# Finding a crystal with a set density of states near the Fermi level among crystals that contain cobalt

Among 11 crystals that contain cobalt, which reaches a density of states near the Fermi level of 0.68 states/eV per atom to within 0.02 states/eV per atom? Unnamed-code calculations with r2SCAN, one candidate at a time, will tell.

Previous calculations provide the mean nearest-neighbour distance for each candidate, shown in the table.

```
candidate   structure  mean nearest-neighbour distance (Å)
HfCoNiSi2       I-4m2                               2.3663
TiAl2Co        P4/mmm                               2.5391
Co2NiPtSi4         Pm                               2.2833
CoB         CsCl type                               2.1298
CoMo2S4          C2/m                               2.3242
Al2CoAg        P4/mmm                               2.5470
Ta5CoMo4       P4/mmm                               2.7504
Fe2CoNi2         I4mm                               2.4173
CoNiRuGe6        P3m1                               2.4376
ZrCo2Si2       I4/mmm                               2.3562
Ta3Co2Cu       P4/mmm                               2.6639
```

Guide for the choice: in earlier results for crystals that contain cobalt, the density of states near the Fermi level was mostly higher where the mean nearest-neighbour distance was larger.

1. Starting with CoMo2S4, the density of states near the Fermi level comes out at 0.38 states/eV per atom.
2. Too low, so next comes a crystal with a larger mean nearest-neighbour distance: TiAl2Co, at 2.5391 Å. It gives 0.69 states/eV per atom.

It meets the target 0.68 states/eV per atom, and the search ends with this crystal.